In this exercise, the density of 15 crystals that contain silver is calculated one at a time with HSE12s in the unnamed plane-wave code until one comes within 0.300 g/cm³ of 8.888 g/cm³.

Known in advance is the mean atomic mass of each candidate, as listed here:

```
candidate   structure  mean atomic mass (u)
NiAgSn         I4/mmm                    95
YScAg2S4         Cmm2                    60
Al2NiAg       Heusler                    55
YAgS2         P-42_1m                    65
Ag4Au4Sn         Imm2                   149
Al4Co2AgRu     I4/mmm                    54
Ag2Au6Sn         Imm2                   168
Ag7AuSn          Imm2                   119
Ag8Sn          I4/mmm                   109
NiAgO2           R-3m                    50
Al3NiAg2       P4/mmm                    59
AlGaAg2O4        R-3m                    47
Cu4AgSn            C2                    80
Ag5Sn             R32                   110
Al5Ag            C2/m                    40
```

For crystals that contain silver, the mean atomic mass and the density mostly rise together in earlier results, with a higher mean atomic mass going with a higher density. The choice below follows this. Starting with Al2NiAg, the result is 6.596 g/cm³. Too low. A higher mean atomic mass is needed, so Cu4AgSn (80 u) is next, giving 9.004 g/cm³. That is within the tolerance, so this crystal is the answer, found after two runs.